Target: a volume per atom of 11.890 Å³ for YB2 (P6/mmm), within 0.040 Å³. The biaxial strain in the (0001) plane is varied, and each run is calculated with PBE in Quantum ESPRESSO. Results can be obtained for -2, -1, 0, +1 and +2 %, but not for intermediate or other settings.

A first run at 0 % gives 12.085 Å³.

The value so far is too high. Since stretching a crystal usually gives it more volume, the next setting is -2 %, which gives 11.724 Å³.

By linear estimate from the last two runs, the target lies at about -1.1 %. The run at -1 %, the nearest setting available, gives 11.901 Å³.

The result meets the target of 11.890 Å³ within tolerance, so the search stops here, after three runs.